At which strain along [001] under uniaxial stress does the minimum direct gap of BeS (zinc blende) reach 5.55 eV, within 0.01 eV? I answer this with PBE calculations in Elk. You can choose among -3, -2, -1 and 0 %, since these are the settings at which runs can be done.

The first calculation is at 0 %. It gives 5.61 eV. Because the first setting was already the last one available in its direction, a value that is too high leaves me with one side to search. I pick -1 % and obtain 5.59 eV.

I fit a straight line to the last two runs and read off about -3.0 %. The run at -3 %, the nearest available setting, gives 5.50 eV. The linear estimate from the last two runs is about -1.9 %. I use -2 %, the nearest available setting, which gives 5.55 eV. This meets the target of 5.55 eV within the tolerance, and the search stops.